## Finding the strain along [11-20] under uniaxial stress that gives Ga3In5Se8 (P3m1) the wanted minimum direct gap

Our question is this: which strain along [11-20] under uniaxial stress brings the minimum direct gap of Ga3In5Se8 (P3m1) to 0.945 eV, to within 0.010 eV? To find out, we run calculations with HSE06@PBE in GPAW 26.7.0. A different method, r2SCAN+D3(BJ), was used earlier to relax the crystal structures. One practical point before we go on: calculations can be done only at -1, 0, +1 and +2 %.

Our first run is at 0 %. It gives 1.102 eV.

The result is too high, but a single run does not show which way to move. A second run at -1 % gives 1.175 eV.

A straight line through the last two runs reaches the target at about +2.2 %. The nearest setting available is +2 %, and it gives 0.949 eV.

This result is within the tolerance, and we are done after three runs.